I want to find, among 9 crystals that contain ruthenium, one with a degree of spin polarisation near the Fermi level of 46.2 % within 2.0 %. Each candidate is calculated separately with r2SCAN in the unnamed code. All structures were first relaxed with PBE, and I used them as they were.

Below is the mean atomic mass of every candidate, known before the search.

| candidate | mean atomic mass (u) |
|---|---|
| Ca2TaRuO6 (I4/m) | 46 |
| BaSrRu2O6 (I-42m) | 52 |
| Sr2HfRuO6 (C2/m) | 55 |
| TiRu2BiO6 (R3) | 55 |
| Sr2RuSnO6 (P4/mmm) | 49 |
| SrRuO3 (I4/mcm) | 47 |
| CoNi2Ru (C2/m) | 69 |
| Ag2Ir3Ru5 (Cmmm) | 130 |
| FeRuBi2O6 (R3) | 67 |

Earlier results for crystals that contain ruthenium show that those with a higher mean atomic mass mostly have a lower degree of spin polarisation near the Fermi level. I use this to choose the next candidate.

1. I start with Ag2Ir3Ru5, whose degree of spin polarisation near the Fermi level comes out as 8.0 %.
2. Since that falls short, I pick CoNi2Ru, with the lower mean atomic mass of 69 u. Its result is 39.4 %.
3. The result is below the target. Next I try Sr2HfRuO6, whose mean atomic mass is lower (55 u), and obtain 100.0 %.
4. A linear estimate from the last two results gives a mean atomic mass of about 67 u. The closest remaining candidate is FeRuBi2O6 (67 u), which yields 74.5 %.

I made four runs in total. Taken together with the guiding rule, they narrow the mean atomic mass of the wanted crystal to the range between 67 u and 69 u. Among the candidates still untried, none has a mean atomic mass there, so I end the search without a result. The closest value was 39.4 %, for CoNi2Ru.